# Status of the search among crystals of space group Pm that contain selenium for a wanted minimum direct gap

The task is to find, among 12 crystals of space group Pm that contain selenium, a crystal whose minimum direct gap is 1.122 eV to within 0.040 eV. Each candidate is calculated separately using VASP 6.6.1 with r2SCAN+D3(BJ). For each candidate, the volume per atom from earlier calculations is listed below.

| candidate | volume per atom (Å³) |
|---|---|
| Mo4Se7S | 20.1 |
| In8Se7S | 29.2 |
| In8Te3Se3S2 | 31.2 |
| SbAs3Te4Se2 | 27.6 |
| Al8Se7S | 24.5 |
| W4TeSe7 | 21.2 |
| Sb4Te3Se3 | 29.9 |
| W3MoSeS7 | 18.3 |
| Ga8Se7S | 24.1 |
| Mo4Te3SeS4 | 21.4 |
| W4Te3Se5 | 22.5 |
| Bi2Sb2Te5Se | 33.0 |

Earlier results for crystals of space group Pm that contain selenium show that those with a larger volume per atom mostly have a smaller minimum direct gap, and I used this to guide my choice. The first candidate is In8Te3Se3S2, with a minimum direct gap of 0.711 eV. The value is below the target. I therefore chose SbAs3Te4Se2, with its smaller volume per atom of 27.6 Å³, and got 0.467 eV. Against the rule of thumb, SbAs3Te4Se2 took the result further from the target. The volume per atom is clearly not the only factor, and the search goes on. Since the result is too low, I moved to Mo4Se7S, whose volume per atom is smaller at 20.1 Å³. The result is 1.306 eV. A straight line through the last two results puts the target at a volume per atom of about 21.7 Å³. Of the remaining candidates, Mo4Te3SeS4 comes nearest (21.4 Å³), and it gives 1.166 eV. The value is above the target. I therefore chose W4Te3Se5, with its larger volume per atom of 22.5 Å³, and got 1.101 eV. This crystal is the one that matches the target of 1.122 eV, so the search is complete.